# Screening crystals that contain manganese by density

Which of 10 crystals that contain manganese has a density of 6.139 g/cm³, within 0.200 g/cm³? We calculate the density for one candidate at a time, using optB88-vdW in VASP.

The following table lists the mean atomic mass of the candidates, which is already known.

| candidate | structure | mean atomic mass (u) |
|---|---|---|
| MnAs | Pnma | 64.9 |
| KMnF3 | cubic perovskite | 30.2 |
| MnNi | Amm2 | 56.8 |
| MnAlCoSi | F-43m | 42.2 |
| Mn3AlCo4 | Im-3m | 53.4 |
| MnRh | CsCl type | 78.9 |
| MnAs | zinc blende | 64.9 |
| MnFeCoSn | F-43m | 72.1 |
| MnFe2Pt | P-6m2 | 90.4 |
| MnAlMo | I4mm | 59.3 |

I used a trend from earlier results for crystals that contain manganese. In these, a higher mean atomic mass mostly comes with a higher density. We start with MnFeCoSn. The result is 9.088 g/cm³. That value is too high. We move to a lower mean atomic mass and take Mn3AlCo4, whose mean atomic mass is 53.4 u. The result is 7.758 g/cm³. A linear estimate from the last two results gives a mean atomic mass of about 30.6 u. KMnF3 is the closest of the remaining candidates, with 30.2 u. It gives 3.399 g/cm³. From the last two results, a straight line suggests a mean atomic mass near 44.8 u. We take MnAlCoSi, whose mean atomic mass is 42.2 u. The result is 6.262 g/cm³. It meets the target within the tolerance. The search needed four runs to find this crystal.